Problem: which of 10 crystals that contain antimony has an effective electron mass of 0.41 mₑ, within 0.01 mₑ? The effective electron mass is calculated with PBE in FLEUR MaX-R8.1, one candidate at a time. The structures used here are those relaxed with PBEsol.

Previous calculations provide the band gap of all candidates. They are collected in the following table.

```
candidate,structure,band gap (eV)
BaSb2O6,P-31m,3.1
Cs3Sb,Fm-3m,1.0
Ba2TaSbO6,R-3,1.8
RbK2Au3Sb2,R3m,1.0
Li2VSbO6,R-3,1.7
CaSb2O6,P-31m,2.9
Al2SbAs,P3m1,0.3
GaBSbP,P3m1,0.7
Al4Sb3As,P-43m,0.8
BaMg2Sb2,P-3m1,0.9
```

Earlier results for crystals that contain antimony show that those with a larger band gap mostly have a larger effective electron mass. This guides the choice of the next candidate.

We start with BaSb2O6. The result is 0.44 mₑ. The last result is too high, so the next candidate has a smaller band gap: CaSb2O6, with 2.9 eV. It gives 0.40 mₑ. This crystal meets the target 0.41 mₑ within the tolerance, so it is the one sought. The search ends after two runs.